Suppose we need the mean nearest-neighbour distance of C (single layer) to be 1.4305 Å, to within 0.0010 Å. At which biaxial strain in its plane does that happen? Calculations with TPSS in VASP can tell us. In this tutorial, the only settings we can run are -1, -0.5, 0, +0.5 and +1 %.

At 0 %, the first run comes out at 1.4232 Å. So far the value is too low. Since stretching a crystal usually moves its atoms apart, the next setting should lie on the side this points to, so we try +1 %. It gives 1.4374 Å.

Next, we draw a straight line through the last two points. It meets the target near +0.51 %, so we run at +0.5 %, the closest setting, and get 1.4303 Å. Since this lies within the tolerance, no further runs are needed.